## A crystal with the wanted band gap, picked from crystals that contain calcium

Which of these 11 crystals that contain calcium has a band gap of 5.23 eV, give or take 0.20 eV? We work through them one by one with G0W0@PBE runs in VASP. All geometries had been relaxed with LDA before this step.

Known mean atomic mass values for the candidates:

```
candidate	mean atomic mass (u)
CaTe (rock salt)	83.8
CaSnO3 (P4mm)	41.4
CaSnO3 (R3m)	41.4
CaZrO3 (P3m1)	35.9
CaClF (P4/nmm)	31.5
CaF2 (fluorite)	26.0
Ca5ZnO6 (P-3m1)	30.1
SrCaTi2O6 (Fm-3m)	31.9
CaSnO3 (Amm2)	41.4
CaBe2As2 (P-3m1)	41.6
CaSe (rock salt)	59.5
```

For crystals that contain calcium, past results show mean atomic mass and band gap mostly moving in opposite directions: a higher mean atomic mass, a smaller band gap. That steers the search.

We started with CaTe. Its band gap comes out at 2.65 eV. That falls short. Trying a lower mean atomic mass with CaBe2As2 (41.6 u) gives 1.39 eV. Not what the rule of thumb predicted: CaBe2As2 is further off. Mean atomic mass isn't everything here. On to the next. Since the result falls short of the target, the next candidate is chosen with a lower mean atomic mass. This is CaF2, with a mean atomic mass of 26.0 u, and its calculation yields 10.93 eV. The linear estimate points to a mean atomic mass of about 35.3 u. Closest among the rest is CaZrO3, with 35.9 u. Result: 5.34 eV. This is the crystal we were looking for, found after four runs.